This section describes a search for the biaxial strain in the (10-10) plane that brings the minimum optical phonon frequency of MgCdS2 (R3m) to 55 cm⁻¹, with a tolerance of 1 cm⁻¹. All runs use PBEsol in VASP. Runs are restricted to the settings -3, -1.5, 0, +1.5 and +3 %.

At -3 %, a value of 50 cm⁻¹ is obtained in the first run. The first run was made at the extreme setting of the range, and the value obtained there was too low. Only settings on one side remain, so -1.5 % is run next. It gives 55 cm⁻¹. With this result inside the tolerance, the search is complete after two runs.